## Finding the biaxial strain in its plane that gives HfTaSe2S2 (single layer) a chosen film height

At which biaxial strain in its plane does the film height of HfTaSe2S2 (single layer) come to 3.225 Å, within 0.007 Å? Calculations with r2SCAN in VASP give the answer. Keep in mind that runs exist for 0, +1.2, +2.4 and +4.8 % only.

We start at 0 %, which gives 3.273 Å. The first run was made at an extreme setting, and the result was above the target. Only one side of the range is left to try. With +2.4 % the value is 3.207 Å. Drawing a straight line through the last two results, we expect the target at about +1.7 %. The run at +1.2 %, the nearest setting we can use, gives 3.240 Å. No setting reaches the target. The neighbouring settings +1.2 % and +2.4 % give results on either side of 3.225 Å, but neither is within the tolerance. The closer one is +1.2 %, with 3.240 Å. A straight line between the two results reaches 3.225 Å at about +1.7 %.